To establish the strain along [001] under uniaxial stress at which the density of ScTlF4 (P4/mmm) equaled 4.79 g/cm³ to within 0.01 g/cm³, a series of PBE calculations was run in CP2K 2026.2. Only the settings 0, +1, +2 and +3 % were available for the calculations.

The search began at 0 %, which gave 4.84 g/cm³.

The value obtained so far was too high. Since stretching a crystal usually lowers its density, the search moved to +2 %, which gave 4.75 g/cm³.

A linear estimate based on the last two runs gave about +1.1 %, and the next calculation was made at the nearest setting, +1 %. It gave 4.79 g/cm³.

The target of 4.79 g/cm³ was thus met within the tolerance, and no further runs were made.